Which of the crystals of three elements has the wanted bulk modulus

Out of 9 crystals of three elements, we want the one with a bulk modulus of 68 GPa, within 8 GPa. Calculations use SevenNet-0 in SevenNet and treat one candidate at a time. Previous calculations have already given the volume per atom of all candidates, summarised below.

```
candidate        volume per atom (Å³)
CrMo2B12 (Immm)                 8.296
HfZnO3 (R-3)                   11.861
Co3Ni3Pd (R3m)                 11.763
Ti3Nb3Bi2 (R32)                19.129
RhIr2Mo (P3m1)                 14.788
MgZn5Te6 (R3)                  30.374
Pb6TeSe5 (P3m1)                38.588
TaNbCo4 (Pmma)                 12.763
Th8Cd3Cu (P422)                29.120
```

What we know from crystals of three elements is that a larger volume per atom tends to come with a lower bulk modulus. The choice of candidates follows from this. The first calculation, for RhIr2Mo, gives 289 GPa. The value exceeds the target. Next is Pb6TeSe5, with a larger volume per atom, namely 38.588 Å³. The calculation gives 27 GPa. The result is below target, so MgZn5Te6, with a smaller volume per atom of 30.374 Å³, is next. It gives 41 GPa. As the value falls short of the target, the next candidate is chosen with a smaller volume per atom. This is Th8Cd3Cu (29.120 Å³), which yields 72 GPa. So this is the crystal we were looking for.